I want to find the share of Pd replaced by Cu at which Pd (fcc) has a lattice parameter a of 3.8959 Å, to within 0.0020 Å. The runs use r2SCAN in VASP. For reference, the settings that can be run are 0, 3.7, 6.25 and 12.5 %. Values in between cannot be computed directly.

Starting at 0 %, the calculation gives 3.9139 Å. The value from the first run, taken at an end of the range, was too high. The settings left to try all lie on the same side of it. Of these, 3.7 % is next, with a result of 3.9014 Å.

Linearly, the last two runs point to about 5.3 %. The run at 6.25 %, as close as the settings allow, gives 3.8970 Å. With this result inside the tolerance, the search is complete after three runs.